The task is to find the share of In replaced by Ga at which the band gap of In2AsP (Cm) reaches 1.34 eV, within 0.04 eV. HSE06@PBE calculations in GPAW 26.7.0 provide the answer. The crystal structures come from an earlier relaxation with PBEsol. The setup permits calculations at 0, 16.7, 66.7, 83.3 and 100 % and at no other settings.

The first run, at 0 %, gives 0.80 eV. Because the first run sits at an end of the range and falls short, the search continues on the one remaining side. Setting 66.7 % follows and yields 1.32 eV. This lies within the tolerance around the target of 1.34 eV, so the search stops after two runs.